## Share of S replaced by Br needed for a chosen maximum gap near the Fermi level in CdS (wurtzite)

This search uses PBE in VASP to find out at which share of S replaced by Br the maximum gap near the Fermi level of CdS (wurtzite) comes to 0.42 eV, within 0.04 eV. For this, the options are 0, 5.56, 12.5 and 25 %, with nothing outside that list.

The search opens with a run at 5.56 %. The result is 1.05 eV. Since the result is above the target and one run cannot show the way, the next run is at 0 %. It comes out at 1.11 eV. The last step went the wrong way, so the next run is at 25 %, on the other side. It gives 0.40 eV. That is within tolerance of the target, so the search stops here after three runs. An interpolation between the runs puts the exact value of 0.42 eV at about 24.40 %.